# Target substitution energy within zinc-doped crystals

Target: a substitution energy of 5.394 eV, within 0.200 eV, among 14 zinc-doped crystals. Calculations run one candidate at a time, with PBEsol in the unnamed code. The candidates, with change in volume per atom as known from earlier calculations:

```
candidate	crystal structure	defect	change in volume (%)
VAlFe2	Heusler	Zn-doped, cell of 32 atoms	1.2
AlPt	P2_13	Zn-doped, cell of 32 atoms	0.4
NbPt2Si3	Pmc2_1	Zn-doped, cell of 24 atoms	0.6
MgIn4HgS8	F-43m	Zn-doped, cell of 56 atoms	-1.0
InCuO2	C2/m	Zn-doped, +0.75% biaxial strain in the (11-20) plane, cell of 36 atoms	0.8
Ti10Ga6C	P-31m	Zn-doped, cell of 51 atoms	-0.1
Li4FeCuCl8	C2/m	Zn-doped, cell of 28 atoms	0.6
LaAlO3	Imma	Zn-doped, cell of 40 atoms	1.6
CuAuSn2	P3m1	Zn-doped, cell of 36 atoms	0.8
TiAl4Mo	Amm2	Zn-doped, cell of 36 atoms	-0.3
Ga5InAs6	P3m1	Zn-doped, cell of 48 atoms	-0.5
MnB2	P6/mmm	Zn-doped, cell of 24 atoms	2.4
Ga4AsP3	Amm2	Zn-doped, cell of 32 atoms	-0.3
Zr3AlIn2	P4/mmm	Zn-doped, cell of 24 atoms	-0.4
```

Earlier results for zinc-doped crystals show that those with a larger change in volume per atom mostly have a higher substitution energy. This guides the choice.

A first calculation for Zn-doped MgIn4HgS8 gives −1.026 eV.

To raise the result, the next crystal has a larger change in volume per atom: Zn-doped LaAlO3, at 1.6 %. Its calculation gives 6.407 eV.

A linear estimate from the last two results points to a change in volume per atom near 1.2 %. The closest remaining candidate is Zn-doped VAlFe2, at 1.2 %, which gives 1.402 eV.

Search closed without a match. The results so far and the search rule put the wanted change in volume per atom between 1.2 % and 1.6 %, but no untried candidate falls in that range. Closest: Zn-doped LaAlO3, at 6.407 eV.